Selecting one of the crystals that contain carbon by its refractive index

The question here is which of 11 crystals that contain carbon has a refractive index of 2.7, to within 0.1. I calculated the refractive index of the candidates one after another with PBEsol, using Quantum ESPRESSO 7.5. The minimum direct gap of every candidate is known from earlier calculations and is given in the following table.

\begin{tabular}{lrr}
\hline
candidate & structure & minimum direct gap (eV) \\
\hline
CuCSN & P6\_3mc & 2.261 \\
Si2SnC3 & Cmc2\_1 & 2.450 \\
ZrSi3C4 & Amm2 & 1.532 \\
ZnCN2 & I-42d & 3.878 \\
Li2CN2 & I4/mmm & 3.645 \\
Si4SnC5 & I-4 & 2.061 \\
CO2 & P4\_12\_12 & 6.714 \\
Na2CO3 & C2/m & 3.980 \\
BaC2 & C2/m & 2.707 \\
InSiCN & P3m1 & 1.548 \\
CaCO3 & R-3c & 5.136 \\
\hline
\end{tabular}

Among crystals that contain carbon, a larger minimum direct gap has in earlier calculations mostly gone together with a lower refractive index, and I relied on this to choose the next candidate.

My first calculation was for Li2CN2, giving 1.7.

Since the result is below the target, the next candidate was ZrSi3C4, with a smaller minimum direct gap of 1.532 eV. This gave 3.3.

Drawing a straight line through the two most recent points, I expect the target at a minimum direct gap of roughly 2.324 eV. I therefore calculated CuCSN, whose minimum direct gap of 2.261 eV is the closest left, and obtained 2.3.

A straight line through the last two results puts the target at a minimum direct gap of about 1.969 eV. Of the remaining candidates, Si4SnC5 comes closest, at 2.061 eV, and it gave 2.8.

This matches the target of 2.7 within the tolerance, so the search ended here after four runs.